### Among crystals of space group P4/mmm that contain nitrogen, a crystal with the right longitudinal speed of sound

Among 10 crystals of space group P4/mmm that contain nitrogen, the search looks for one whose longitudinal speed of sound comes to 6.335 km/s, give or take 0.200 km/s, calculating candidates one by one with PBEsol in VASP 6.6.1. Previous calculations supply the starting point here, namely the volume per atom of each candidate:

| candidate | volume per atom (Å³) |
|---|---|
| ScTiN2 | 10.20 |
| ZrMoCN | 11.04 |
| Na2AgN | 23.23 |
| SrCa2SbN | 23.97 |
| Sr2CaBiN | 26.17 |
| LuTiN2 | 11.12 |
| ZrHf3N4 | 11.44 |
| Al5InN6 | 9.17 |
| Al2GaInN4 | 9.86 |
| Sc2AlBN4 | 9.56 |

For crystals of space group P4/mmm that contain nitrogen, previous calculations show that those with a larger volume per atom usually have a lower longitudinal speed of sound, and the search makes use of this trend.

The search starts with Sr2CaBiN, which gives 4.387 km/s.

Since the value is below the target, the search moves to a crystal with a smaller volume per atom, namely Na2AgN (23.23 Å³), which gives 4.460 km/s.

The value lies below the target. A smaller volume per atom is needed, and ZrHf3N4, with 11.44 Å³, gives 6.441 km/s.

This is within the tolerance of the target value, so this crystal is the answer.